The minimum direct gap of GaAlAs2 (P3m1) as a function of strain along [0001] under uniaxial stress, and where it meets the target

We want to find the strain along [0001] under uniaxial stress at which GaAlAs2 (P3m1) has a minimum direct gap of 0.852 eV, within 0.006 eV. The runs are done with revTPSS, using VASP. It is worth stating the constraint explicitly: the only settings available for runs are 0, +1.2, +2.4 and +3.6 %.

We begin at 0 % and obtain 0.895 eV. With the first run at one end of the range and its value too high, there is only one direction left to search. +2.4 % comes next and yields 0.848 eV.

With this the target of 0.852 eV is reached within the tolerance, and the search ends after two runs. For exactly 0.852 eV, interpolation between the runs gives a setting of about +2.20 %.